Matching a required degree of spin polarisation near the Fermi level within crystals of two elements

Among 15 crystals of two elements, one with a degree of spin polarisation near the Fermi level of 98.2 %, within 3.0 %, is sought. Calculations use vdW-DF2 in SIESTA, one candidate per run. The crystal structures were relaxed beforehand with a different method, PBEsol. For guidance, the already known mean atomic mass of the candidates is tabulated below.

| candidate | mean atomic mass (u) |
|---|---|
| FeNi3 (P4/mmm) | 58.0 |
| Ru3Si (Fm-3m) | 82.8 |
| FeCo3 (P4/mmm) | 58.2 |
| Co4Ni (C2/m) | 58.9 |
| CoRh (NiAs type) | 80.9 |
| Co3Ag (P-6m2) | 71.2 |
| Co2Ni (CdI2 type) | 58.9 |
| Fe3Ni2 (R-3m) | 57.0 |
| Mn3Ga (Pm-3n) | 58.6 |
| NiPd (R-3m) | 82.6 |
| FePd3 (P4/mmm) | 93.8 |
| VO2 (P4_2/mnm) | 27.6 |
| FeCo2 (R3m) | 57.9 |
| MnPt7 (Cmmm) | 177.6 |
| VO2 (rutile) | 27.6 |

The choice of candidate follows a trend seen in earlier results for crystals of two elements. There, a higher mean atomic mass mostly comes with a lower degree of spin polarisation near the Fermi level.

The first candidate is FePd3, with a degree of spin polarisation near the Fermi level of 47.2 %.

To raise the value, a crystal with a lower mean atomic mass is taken: VO2 (P4_2/mnm), at 27.6 u. Its result is 98.0 %.

This is the crystal sought, and the search ends.